To find out which pressure brought the change in volume per atom of AlB3N4 (Imm2) to -3.746 % (within 0.300 %), I did a series of calculations in UPET 0.3.1 with PET-OMat-S+D3(BJ). The calculations could only be run at 0.5, 1, 1.5 and 2 GPa.

The first run, at 0.5 GPa, gave -1.899 %. The result from the first run, made at an end setting, was too high. Because no setting existed past that end, the search could only continue in one direction, and 1 GPa gave -3.755 %.

So the answer was 1 GPa, where the value came out at -3.755 %. In total the search needed two runs. If one interpolates between the runs, -3.746 % exactly would fall at about 0.998 GPa.